## Search over biaxial strain in the (010) plane for a set strain normal to the plane in InAg2Sn (Cmmm)

This brief seeks the biaxial strain in the (010) plane that brings the strain normal to the plane of InAg2Sn (Cmmm) to -2.2 % within 0.2 %, using PET-MAD-S 1.6 in UPET. Runs can be performed only at -2, -1, +1 and +2 %.

First run: 1.8 % at -2 %. Current value: too high. As a crystal that is stretched in a plane usually gets thinner across it, the search turns to +1 %, which returns -0.9 %. From the last two runs, a linear estimate places the target at roughly +2.4 %. The run at +2 %, the nearest setting, yields -2.1 %. That meets the target of -2.2 % within the tolerance, and the search stops after three runs.